Target: a band gap of 6.115 eV, give or take 0.200 eV. Candidates: 8 crystals that contain silicon. Method: RPBE in Quantum ESPRESSO, one crystal per run. Structure relaxation was done separately, with PBEsol.

Each candidate with its mean atomic mass, which we already have:

```
candidate,mean atomic mass (u)
Si3PbC4 (Pmm2),42
Mg2SiO4 (spinel),20
SiO2 (P3_121),20
NiPt3Si4 (Pm),95
ZnSiO3 (Cm),28
TiTaZnSi (Fmmm),81
Ti2ZnSi (Pmmm),47
SiGe (NiAs type),50
```

In earlier results for crystals that contain silicon, mean atomic mass and band gap mostly move in opposite directions: a higher mean atomic mass, a smaller band gap. That tells us where to look.

The first run, for Si3PbC4, gives 0.949 eV. The result is below the target, so we move to a lower mean atomic mass. SiO2 has 20 u and gives 6.091 eV. So this is the crystal we were looking for.